We determine the pressure for which the volume per atom of In6Se7 (P2_1/m) comes to 23.758 Å³, within 0.070 Å³, by a sequence of calculations with LDA in CP2K 2026.2. At settings other than 0, 1, 2 and 3 GPa, no runs could be done.

The calculation at 0 GPa serves as a starting point and gives 24.687 Å³. The current result is too high, and pressure lowers the volume per atom. This fixes the side on which the next setting is chosen. At 1 GPa the calculation gives 24.178 Å³.

Drawing a straight line through the two most recent results gives an estimate of about 1.8 GPa. At the nearest available setting, 2 GPa, the value is 23.728 Å³. This result is close enough to the target of 23.758 Å³, so the search stops here, after three runs in total.

Each of the runs discussed above appears in the table below, in order of execution.

| pressure (GPa) | volume per atom (Å³) |
|---|---|
| 0 | 24.687 |
| 1 | 24.178 |
| 2 | 23.728 |